The question here is at which biaxial strain in the (001) plane the density of CrSb2 (Pnn2) reaches 7.012 g/cm³, within 0.010 g/cm³. Calculations with PBE in VASP are used to answer it. Calculations are available only at the following settings: -1.5, -0.75, 0, +0.75 and +1.5 %.

A first calculation at 0 % yields 7.093 g/cm³. The value so far is too high. Since stretching a crystal usually lowers its density, the next setting to try is +1.5 %, which gives 6.945 g/cm³. Drawing a straight line through the two most recent results, the target lies at roughly +0.82 %. At the nearest setting, +0.75 %, the result is 7.019 g/cm³. This is close enough to 7.012 g/cm³ to end the search, which took three runs in total.